**Searching among crystals that contain germanium for a chosen maximum zone-centre phonon frequency without LO shift**

Suppose we need a crystal with a maximum zone-centre phonon frequency without LO shift of 257.02 cm⁻¹, within 10.00 cm⁻¹, and we have 12 crystals that contain germanium to choose from. The maximum zone-centre phonon frequency without LO shift is calculated with PBE in the unnamed code, one candidate at a time. Earlier calculations have already provided the volume per atom for every candidate, as shown in the table below.

| candidate | structure | volume per atom (Å³) |
|---|---|---|
| Si2Ge2Sn | R3m | 24.7 |
| GeSn2Te2Se | P3m1 | 29.9 |
| ZrSi4Ge5 | I-4m2 | 23.4 |
| Ge3As4 | P6_3/m | 27.8 |
| HgGeSnO | R3m | 25.2 |
| Au2GeP2 | Cmcm | 20.2 |
| ZrGe3O8 | P2/m | 10.6 |
| Si7Ge4Sn | Cm | 22.6 |
| GePb3C2 | I-4m2 | 23.7 |
| Ga13Ge2 | R-3m | 24.5 |
| Nb3GeO8 | P4/mmm | 10.7 |
| NiPdSiGe | Pmn2_1 | 14.5 |

Earlier results for crystals that contain germanium show that those with a larger volume per atom mostly have a lower maximum zone-centre phonon frequency without LO shift, and we can use this to guide our choice.

For GeSn2Te2Se, the first candidate, the result is 155.38 cm⁻¹. Since the result is too low, the next candidate should have a smaller volume per atom. HgGeSnO, at 25.2 Å³, gives 523.68 cm⁻¹. A linear estimate from the last two results gives a volume per atom of about 28.6 Å³. The closest remaining candidate is Ge3As4, at 27.8 Å³. The result is 260.02 cm⁻¹. This crystal therefore meets the target of 257.02 cm⁻¹ within the tolerance, and the search stops after three runs.